We searched for the biaxial strain in the (001) plane that brought the in-plane stress of SiSn3C4 (P-43m) to -2.91 GPa, to within 0.60 GPa, using PBE calculations in the unnamed code. Only a fixed set of settings was available for the simulations: -2.4, -1.2, +1.2 and +2.4 %.

A first calculation at -2.4 % yielded -6.51 GPa. The value so far was too low. Since more stretching needs more tensile stress, the next run used +1.2 %, which gave 2.85 GPa. The last two runs, joined by a straight line, pointed to roughly -1.0 %. At -1.2 %, the closest setting on offer, the result was -3.11 GPa. With that, the target of -2.91 GPa was met, and the search stopped.